**Tuning the in-plane stress of MgGa4CdO8 (F-43m) by biaxial strain in the (001) plane**

The question for this entry: at which biaxial strain in the (001) plane does the in-plane stress of MgGa4CdO8 (F-43m) reach -1.69 GPa, within 0.20 GPa? We answer it with GFN1-xTB calculations in tblite. Runs are possible only at -2, -1, +1 and +2 %.

Our first setting is +1 %. It gives 0.81 GPa.

The current result is too high. It helps to recall that more stretching needs more tensile stress. Following that, we moved to -2 %, with a result of -1.83 GPa.

That is within the tolerance, so the search ends here.

For exactly -1.69 GPa, interpolation between the runs gives about -1.84 %.